The biaxial strain in the (0001) plane at which the density of Na3LiS4 (P-3m1) reaches 2.179 g/cm³, within 0.008 g/cm³, is sought. It is determined by calculations with PBEsol in VASP 6.6.1. Runs are limited to the following settings: -2.4, -1.2, 0, +1.2 and +2.4 %.

At 0 %, a value of 2.093 g/cm³ is obtained.

The current value being too low, the next setting is taken on the side indicated by the fact that stretching a crystal usually lowers its density. At -2.4 %, 2.180 g/cm³ is found.

With 2.180 g/cm³ at -2.4 %, the result lies within the tolerance, and the search ends after two runs.

Interpolating between the runs, a value of exactly 2.179 g/cm³ is expected at about -2.37 %.